Search among iodine-doped crystals for a given substitution energy

Target: a substitution energy of 1.5 eV, within 0.1 eV. Candidates: 11 iodine-doped crystals. Method: PBE+D3(BJ) in GPAW, one candidate at a time.

The following table gives the known distance to the site's neighbours of the candidates. All values are from earlier calculations.

| candidate | crystal structure | defect | mean distance to neighbours (Å) |
|---|---|---|---|
| WMoSe3S | P3m1 | I-doped, cell of 24 atoms | 2.7895 |
| HfTeS | P3m1 | I-doped, cell of 27 atoms | 2.9228 |
| VWTe2S2 | P3m1 | I-doped, cell of 24 atoms | 2.7146 |
| HfS2 | CdI2 type | I-doped, −3% biaxial strain in the (0001) plane, cell of 27 atoms | 2.8890 |
| TaSn2SeS5 | P3m1 | I-doped, cell of 36 atoms | 2.9269 |
| W2Se3S | P-6m2 | I-doped, cell of 36 atoms | 2.7741 |
| HfSnSe4 | P-3m1 | I-doped, cell of 24 atoms | 2.9553 |
| HfSiTe | P4/nmm | I-doped, cell of 24 atoms | 2.9638 |
| ZrSn3Se8 | P-3m1 | I-doped, cell of 36 atoms | 3.0391 |
| Se | P3_221 | I-doped, cell of 27 atoms | 2.9613 |
| WMoSe4 | Pmma | I-doped, cell of 24 atoms | 2.7727 |

For iodine-doped crystals, earlier results link the two properties. Those with a larger distance to the site's neighbours mostly have a lower substitution energy. The next candidate is chosen on this basis.

First candidate: I-doped TaSn2SeS5. Result: 0.2 eV.

Too low. We pick a candidate with a smaller distance to the site's neighbours, I-doped WMoSe4 (2.7727 Å). The result is 1.5 eV.

This is the one that was looked for. The search stops after two runs.